### Finding the pressure that gives Al4GaIn3O12 (R3) a chosen volume per atom

Let me now determine at which pressure the volume per atom of Al4GaIn3O12 (R3) equals 9.10 Å³ to within 0.04 Å³. I calculate it with PBEsol, running Quantum ESPRESSO. For this question I work with the settings 0, 5, 10 and 20 GPa only, because those are the ones at which a run can be done.

The first run, at 5 GPa, gives 9.70 Å³.

The value so far is too high. Since pressure lowers the volume per atom, I move to 20 GPa, which gives 9.10 Å³. This is close enough to the target of 9.10 Å³, and the search ends after two runs.